### A target maximum zone-centre phonon frequency without LO shift among crystals of space group P4mm

Which of 15 crystals of space group P4mm has a maximum zone-centre phonon frequency without LO shift of 249.84 cm⁻¹, within 20.00 cm⁻¹? We calculate the maximum zone-centre phonon frequency without LO shift with LDA in CP2K, one candidate after another.

The table below collects the volume per atom of every candidate from earlier calculations.

```
candidate   volume per atom (Å³)
Al2TlPC                     18.8
CuPbO2                      14.3
Rb2Ca2SbAs                  35.4
Ti2InAg                     17.2
SnPbO3                      13.3
PbTiO3                      12.1
GeSnTeSe                    26.5
CuSnS2                      19.1
In2BiSb                     28.1
PbZrO3                      14.0
Zn2HgBiP                    23.1
GaCuO2                      11.6
MgSnO2                      16.9
Zn4Te3Se                    24.9
KTi2PC                      20.7
```

For crystals of space group P4mm, earlier results link a larger volume per atom to a mostly lower maximum zone-centre phonon frequency without LO shift, and the search relies on this link.

For the first candidate, MgSnO2, the calculation yields 610.06 cm⁻¹.

We continue with In2BiSb, whose volume per atom is larger at 28.1 Å³, because the last result is too high. This yields 138.72 cm⁻¹.

The last two results, joined by a straight line, point to a volume per atom of about 25.5 Å³. Among the candidates left, Zn4Te3Se with 24.9 Å³ is nearest, and its result is 237.00 cm⁻¹.

The value lies within the tolerance, so this is the crystal in question and no further candidates need checking.